# Adjusting the strain along [11-20] under uniaxial stress to set the phonon-limited hole mobility at 300 K along the stress of AlB2N3 (P3m1)

We sought the strain along [11-20] under uniaxial stress at which the phonon-limited hole mobility at 300 K along the stress of AlB2N3 (P3m1) reaches 40.88 cm²/(V s), within 2.00 cm²/(V s), using r2SCAN calculations in VASP 6.6.1. For the mobility, the bands were fitted to HSE06 in VASP, and the electron–phonon couplings come from a GGA in Quantum ESPRESSO. Runs can be carried out only at -0.5, 0, +0.5 and +1 %, with no intermediate settings.

A first calculation at −0.5 % gives a value of 72.94 cm²/(V s). With the first run placed at one end of the range of settings and its result too high, all remaining candidates lie on a single side. Among them, +0.5 % comes next, and it gives 46.30 cm²/(V s). The value approaches the target but does not yet reach it. Going further, to +1 %, gives 39.78 cm²/(V s). Since this is within the tolerance, the search is complete after three runs. Interpolation between the runs places the setting for exactly 40.88 cm²/(V s) at roughly +0.916 %.

Each of the runs mentioned above appears in the table below, which preserves the order of execution.

```
strain (%)  phonon-limited hole mobility at 300 K along the stress (cm²/(V s))
−0.5                                                                     72.94
0.5                                                                      46.30
1                                                                        39.78
```